Search among crystals that contain tellurium for a target maximum zone-centre phonon frequency without LO shift

This entry searches 14 crystals that contain tellurium for one with a maximum zone-centre phonon frequency without LO shift of 823.0 cm⁻¹, within 20.0 cm⁻¹. Candidates are calculated one by one with MACE-MPA-0+D3(BJ) in MACE.

Earlier calculations give the mean nearest-neighbour distance of each candidate:

| candidate | structure | mean nearest-neighbour distance (Å) |
|---|---|---|
| ZnTeO4 | F-43m | 1.8576 |
| Gd2TeO2 | I4/mmm | 2.4916 |
| GeTeO4 | Cmmm | 1.9625 |
| P8TeSe11 | P1 | 2.3136 |
| SbAsTe2Se | R3m | 2.8844 |
| InBi4SbTe9 | Cm | 3.0450 |
| Bi3Sb3Te5Se4 | Cm | 2.9647 |
| Hg5Te3Se2 | Cm | 2.7326 |
| BiSbTe2Se | C2/m | 3.0021 |
| Cd4HgTe5 | Cm | 2.8328 |
| Zn2CdTe3 | Cmc2_1 | 2.6808 |
| ZnCdTeSe | R3m | 2.6077 |
| AlAgTe2 | P3m1 | 2.7368 |
| Sb3AsTe5Se | Cm | 2.8147 |

For crystals that contain tellurium, earlier results indicate that the maximum zone-centre phonon frequency without LO shift is mostly lower where the mean nearest-neighbour distance is larger. The search uses this to decide which candidate to try.

1. Hg5Te3Se2 is calculated first. It gives 154.1 cm⁻¹.
2. Too low. Next is a crystal with a smaller mean nearest-neighbour distance, ZnTeO4 at 1.8576 Å. Result: 829.8 cm⁻¹.

This is the one that was looked for, with the target of 823.0 cm⁻¹ met.